The target is a band gap of 0.29 eV, with a tolerance of 0.05 eV. There are 11 crystals of space group R-3m that contain nitrogen to choose from. We calculate them one at a time, with optB88-vdW in SIESTA. The structures used here were not relaxed with the same method. They were relaxed beforehand with PBEsol. Here are the candidates with their mean atomic mass. These values are known in advance.

| candidate | mean atomic mass (u) |
|---|---|
| ScGaIn2N4 | 50.0 |
| AlIn4N5 | 55.6 |
| ScInN2 | 46.9 |
| ScGaN2 | 35.7 |
| Sc4AlN5 | 27.7 |
| GaInN2 | 53.1 |
| Sc6InN7 | 34.5 |
| Ti4AlN5 | 28.8 |
| AlGa4N5 | 37.6 |
| Y4AlN5 | 45.3 |
| Y2ScGaN4 | 43.6 |

For crystals of space group R-3m that contain nitrogen, a higher mean atomic mass mostly goes with a larger band gap. Earlier results show this. It helps us pick the next candidate.

We start with AlGa4N5. The calculation gives 0.92 eV. The result is above what we want. We turn to Sc4AlN5, which has a lower mean atomic mass of 27.7 u. Its calculation gives 0.18 eV. A linear estimate from the last two results places the target near a mean atomic mass of 29.2 u. The closest remaining candidate is Ti4AlN5, at 28.8 u, giving 0.00 eV. The result for Ti4AlN5 is a surprise. It lies further from the target, although the mean atomic mass suggested otherwise. The mean atomic mass is not the only factor. The search continues. Since the value is too low, a candidate with a higher mean atomic mass is chosen. Sc6InN7 (34.5 u) gives 0.30 eV. So this crystal matches the target of 0.29 eV. We can stop the search now.